The task was to set the biaxial strain in the (001) plane so that TaWC2 (Pmm2) had a density of 14.49 g/cm³, within 0.03 g/cm³. Calculations with r2SCAN in VASP answered it. The available settings were -1, 0, +1 and +2 %. No others could be used.

At 0 %, the first run gave 14.70 g/cm³. Stretching a crystal usually lowers its density. The value so far was too high, so this fixed the side to search. We ran +1 % and obtained 14.51 g/cm³. The target was 14.49 g/cm³, and this result fell within the tolerance. The search ended.